Here the goal is an elastic constant C11 of 196.8 GPa for PtSn (NiAs type), to within 1.0 GPa, by adjusting the pressure. I did the calculations with PBEsol in VASP. Keep in mind that I can only compute at 0, 2, 4 and 6 GPa.

My first run was at 0 GPa, which gives 186.5 GPa. A run at one limit of the range gave a value that is too low. The search can only move inward from there. Next comes 2 GPa, with a result of 196.2 GPa. Since this is within the tolerance, I ended the search here.